This section determines the strain along [111] under uniaxial stress at which the volume per atom of BAs (zinc blende) reaches 13.761 Å³, within 0.020 Å³, using LDA calculations in Quantum ESPRESSO. Calculations are available only at the settings 0, +1.2, +2.4 and +3.6 %.

Starting at +2.4 %, the calculation returns 13.635 Å³.

It is known that stretching a crystal usually gives it more volume. As the result so far is too low, the search moves to +3.6 %, where the value is 13.766 Å³. The result therefore matches the target of 13.761 Å³ within the tolerance, and no further runs are needed.